Search among crystals that contain silicon for a given mean nearest-neighbour distance

One candidate at a time, PBE+rVV10L calculations in VASP are used to find which of 12 crystals that contain silicon reaches a mean nearest-neighbour distance of 1.85 Å, to within 0.03 Å.

Candidates and their mean atomic masses, known in advance:

```
candidate  structure  mean atomic mass (u)
Si5GeN8        F-43m                 23.22
CoIrSi2       Pmn2_1                 76.83
WSiGe           I4mm                 94.85
LaRu3Si2      P6/mmm                 83.05
Si2Sn           P3m1                 58.29
SiC             P3m1                 20.05
Mo3Si          Pm-3n                 78.98
ZnSiO3           R-3                 28.29
NbSi2         P6/mmm                 49.69
Ni2SiGe       Pmc2_1                 54.53
Zr2SiPb       Pmn2_1                104.43
Si5Sn           P3m1                 43.19
```

Among crystals that contain silicon, earlier results indicate that a higher mean atomic mass mostly goes with a larger mean nearest-neighbour distance. The choice of candidates was guided by this.

First run, Zr2SiPb: mean nearest-neighbour distance 2.76 Å. Above target, hence a candidate with a lower mean atomic mass: Si5GeN8 (mean atomic mass 23.22 u) gives 1.84 Å. This matches the target within the tolerance, and the search ends with this crystal.